## Which of the crystals of three elements has the wanted Debye temperature

Among 10 crystals of three elements, we look for a Debye temperature of 447.47 K, within 10.00 K. Calculations with PBEsol in the unnamed code handle one candidate at a time.

The volume per atom of every candidate is known from previous calculations. Here they are.

```
candidate         volume per atom (Å³)
Hf2GeN4 (I-42d)                   12.6
TiCu2Mo (Pmmm)                    13.4
Ti3Al2W (P4/mmm)                  15.8
TiTaGe2 (Amm2)                    16.1
ScAgSe2 (I-42d)                   26.6
Mg2SeS (R-3m)                     18.8
SnSiO4 (C2)                       17.8
TaSi3C4 (P3m1)                    11.3
Sr3TeO6 (R-3)                     14.9
ZnCd3Te4 (P3m1)                   32.6
```

For crystals of three elements, the volume per atom and the Debye temperature tend to move in opposite directions. Earlier results show that a larger volume per atom mostly means a lower Debye temperature. The search follows that hint. The first candidate is ScAgSe2. Its Debye temperature comes out at 133.08 K. That is too low, so the next candidate should have a smaller volume per atom. The choice is Hf2GeN4, whose volume per atom is 12.6 Å³. It gives 411.66 K. This is below the target. A candidate with a smaller volume per atom should help, and TaSi3C4 has one, at 11.3 Å³. Its result is 667.47 K. What the search needed was a crystal with a volume per atom between 11.3 Å³ and 12.6 Å³. Both the results so far and the rule guiding the search point to that range. Among the candidates not yet tried, none lies inside it. Hf2GeN4 came nearest, with 411.66 K.